The question is which of 10 films that contain aluminium has an electron affinity of 2.999 eV, within 0.080 eV. The electron affinity is calculated with PBEsol+D3(BJ) in SIESTA 5.4.2, one candidate at a time. Before these calculations, the structures had been relaxed with a different method, PBEsol.

The band gap of every candidate is available from previous calculations, listed below.

```
candidate	crystal structure	film	band gap (eV)
AlGa2Sb3(100)	Imm2	4.3 Å	1.20
AlP(11-20)	wurtzite	9.7 Å	1.78
Al2B2SbAs3(010)	Cm	9.3 Å	0.48
AlGaO3(11-20)	R3c	9.8 Å	2.22
AlN(10-10)	wurtzite	10.8 Å	2.75
NaAlO2(11-20)	R-3m	7.2 Å	2.93
Al2O3(100)	C2/m	17.3 Å	4.22
Al3GaInAs5(100)	Imm2	4.1 Å	1.56
Al2GaIn2As5(11-20)	R3m	6.2 Å	0.37
Al3SbAs2(100)	Imm2	8.3 Å	0.99
```

What helps in picking candidates is that, for films that contain aluminium, earlier results mostly pair a larger band gap with a smaller electron affinity.

The calculation for Al3SbAs2(100), the first candidate, gives 4.106 eV.

That is too high, so the next candidate should have a larger band gap: AlGaO3(11-20), with 2.22 eV. It gives 4.853 eV.

Contrary to the rule of thumb, AlGaO3(11-20) ends up further from the target, so other things besides the band gap matter. To bring the value down, the next candidate needs a larger band gap. That is Al2O3(100), with 4.22 eV, which gives 2.733 eV.

We are below the target, so I chose NaAlO2(11-20), which has a smaller band gap (2.93 eV). The calculation gives 1.857 eV.

The result for NaAlO2(11-20) moved away from the target. The band gap is a guide here, not the whole story. To bring the value up, the next candidate needs a smaller band gap. That is AlN(10-10), with 2.75 eV, which gives 2.968 eV.

So this crystal is the one, found after five runs.